The question here is at which biaxial strain in the (001) plane the minimum direct gap of Al7GaAs8 (P-4m2) reaches 1.116 eV, within 0.020 eV. I answered it with PBEsol calculations in the unnamed plane-wave code. Keep in mind that we can run it at 0, +1, +2 and +3 %, and at no other setting.

I started at 0 %, which gave 1.332 eV. Next comes +1 %, with a result of 1.223 eV. The reason for this choice is that the first run, at an end of the available settings, gave a value that was too high, which leaves only one side open. Drawing a straight line through the last two results puts the target at roughly +2.0 %. The closest setting I could use was +2 %, and it gave 1.121 eV. This result is close enough to 1.116 eV, so no further runs are needed. The search took three runs in total.